### Finding the biaxial strain in the (001) plane that gives PbTiO3 (P4mm) a target band gap

For PbTiO3 (P4mm), the band gap should come to 3.116 eV, within 0.005 eV. Calculations with G0W0@LDA in ABINIT determine the biaxial strain in the (001) plane needed. The geometries come from an earlier relaxation with PBEsol. Calculations are available only at the following settings: 0, +0.8, +1.6 and +2.4 %.

Starting at 0 %, the run gives 3.189 eV. Starting at an extreme setting gave a value above the target. The remaining candidates therefore all lie on one side, and +1.6 % is tried next. The result is 3.115 eV. Here the result meets the tolerance, and the search ends.